Search among sheets that contain titanium by band gap

Calculations with PBE+D3(BJ) in VASP 6.6.1 are made, candidate by candidate, to find which of 8 sheets that contain titanium reaches a band gap of 0.287 eV within 0.020 eV. The mean nearest-neighbour distance of each candidate is known from earlier calculations and is listed below.

| candidate | form | mean nearest-neighbour distance (Å) |
|---|---|---|
| Ti2CO2 | 2 layers | 1.8786 |
| TiClO | single layer | 2.1333 |
| Hf3TiS8 | 3 layers | 2.4810 |
| TiSnSeS3 | single layer | 2.4904 |
| Hf2TiS6 | single layer | 2.4762 |
| HfTiSe3S | 2 layers | 2.5284 |
| TiS3 | 2 layers | 2.2473 |
| TiSnSe4 | 3 layers | 2.5929 |

For sheets that contain titanium, earlier results indicate that the band gap is mostly smaller where the mean nearest-neighbour distance is larger. Candidates are chosen accordingly.

The search starts with HfTiSe3S, which gives 0.000 eV. A smaller mean nearest-neighbour distance is sought because the last value is too low. The candidate TiS3 (2.2473 Å) is taken and gives 0.274 eV. The target of 0.287 eV is met, so this is the crystal that was looked for.